### Tuning the mean nearest-neighbour distance of ScAl2InN4 (P3m1) through the pressure

The mean nearest-neighbour distance of ScAl2InN4 (P3m1) should come to 1.942 Å, within 0.002 Å. The question is which pressure achieves this, and PET-OMat-S calculations in UPET settle it. The calculations could be run only at 0, 3, 6 and 9 GPa.

A first run at 0 GPa returns 1.974 Å. So far the value is too high. Physics tells us that pressure usually brings the atoms closer together. That points the search toward 3 GPa. The run there gives 1.962 Å. Following a straight line through the last two points leads to about 8.0 GPa. The nearest setting on offer is 9 GPa, and it yields 1.942 Å. The value falls within the tolerance. With three runs, the search is complete.